At which biaxial strain in the (010) plane does the mean nearest-neighbour distance of KTaCu2Se4 (Ama2) come to 2.5295 Å, within 0.0006 Å? This is determined here with PBEsol calculations carried out in Quantum ESPRESSO 7.5. For this question, the available settings are -2, -1, 0, +1 and +2 %. Runs at any setting in between cannot be made.

The initial run is made at -1 % and gives 2.5242 Å. Stretching a crystal usually moves its atoms apart, as is known from physics. With the current value too low, this fixes the side on which the next setting lies, and +1 % was therefore run. Its result was 2.5293 Å. This is close enough to the target to end the search, which took two runs in total.